This search looks for the strain along [0001] under uniaxial stress that gives Ti8C5 (R-3m) a uniaxial stress of 2.61 GPa, to within 0.40 GPa. Each run is a GFN1-xTB calculation in tblite 0.8.0. The possible settings are -1.5, -0.75, +0.75 and +1.5 %. Values between them were not calculated.

The first run is made at -0.75 %. The result is -1.90 GPa.

The result so far was too low. Since more stretching needs more tensile stress, the next run used +0.75 %. It gave 1.86 GPa.

The last run came closer without reaching the target. The search continues to +1.5 %. This yields 3.73 GPa.

Neither +0.75 % nor +1.5 % gives a result within the tolerance, although the target of 2.61 GPa lies between them. They are neighbouring settings. The closer value, 1.86 GPa, belongs to +0.75 %. A straight line between the two results reaches the target at about +1.05 %.